The aim is to identify, among 12 crystals of space group Cm, one with a minimum direct gap of 4.71 eV within 0.10 eV, and to this end the candidates are calculated one at a time with LAK in VASP. Structural relaxation had been performed earlier with r2SCAN, and the resulting crystal structures were used as they were. Each candidate's mean atomic mass is available beforehand and is given in the following table.

| candidate | mean atomic mass (u) |
|---|---|
| InAlN2 | 42 |
| AlGa2BAs4 | 60 |
| Mg3Sc2Al3InO12 | 26 |
| Al2AsP | 40 |
| AlGa2BP4 | 38 |
| HfTi3O8 | 38 |
| Si3Ge2SnC2 | 47 |
| In4BP5 | 62 |
| Al3InN4 | 31 |
| AlGa2BSb4 | 83 |
| Y4AlGaN6 | 45 |
| Ge2BiSbTe5 | 124 |

The choice of candidates is guided by earlier results for crystals of space group Cm, in which the minimum direct gap is mostly smaller where the mean atomic mass is higher.

The search begins with Al2AsP, whose minimum direct gap comes out as 2.52 eV. With the value too low, the next choice is Mg3Sc2Al3InO12, which has a lower mean atomic mass of 26 u and gives 4.70 eV. The search therefore ends with this crystal, which matches the target of 4.71 eV after two runs.